### Selecting from crystals of four elements by bulk modulus

The search covers 12 crystals of four elements and looks for a bulk modulus of 199.5 GPa ± 8.0 GPa. Each candidate gets its own PBEsol calculation in VASP 6.6.1. Earlier calculations give the mean nearest-neighbour distance of each candidate:

| candidate | mean nearest-neighbour distance (Å) |
|---|---|
| SiGeSn2O8 (Cmmm) | 1.8646 |
| K2Li2TeS (Imma) | 2.8220 |
| Cs2RbKS6 (Cm) | 2.5695 |
| Y2CuAgO4 (P-6m2) | 2.0054 |
| GaIn3Sb3P (Pm) | 2.6198 |
| TiTaCoRu (Pmmm) | 2.6296 |
| Al3NiRhRu (P4mm) | 2.5280 |
| ScAgTeS (Pmm2) | 2.5489 |
| ZnCd2SeS2 (P3m1) | 2.4448 |
| BeCd2HgS4 (Pmm2) | 2.3180 |
| SiSn2PbO8 (Cmmm) | 1.9276 |
| Ba6GeSnO2 (Fm-3m) | 2.8956 |

Earlier results on crystals of four elements guide the selection. Where the mean nearest-neighbour distance is larger, the bulk modulus is mostly lower. The candidate Cs2RbKS6 goes first and gives 15.9 GPa. The value is too low. Next comes SiGeSn2O8, with a smaller mean nearest-neighbour distance of 1.8646 Å, and it gives 225.8 GPa. A straight line through the last two results puts the target at a mean nearest-neighbour distance of about 1.9529 Å. Of the remaining candidates, SiSn2PbO8 comes closest (1.9276 Å) and gives 193.4 GPa. The result matches the target of 199.5 GPa within the tolerance. This is the crystal the search looks for.